The target is a volume per atom of 28.96 Å³ for Ga3InSb2As2 (Amm2), with a tolerance of 0.09 Å³. The setting varied is biaxial strain in the (010) plane. Each run is an r2SCAN calculation in GPAW. No setting other than 0, +1.5, +3 and +4.5 % is open for a run.

The search starts at 0 %. The result there is 27.18 Å³. A value that is too low calls for a change of setting. It is known that stretching a crystal usually gives it more volume. This points to +3 %. With +3 %, the value is 28.33 Å³. The next setting comes from a straight line through the last two runs, which gives about +4.6 %. The nearest available choice is +4.5 %. The run there gives 28.98 Å³. This is within tolerance. The search ends at +4.5 %, with 28.98 Å³, after three runs.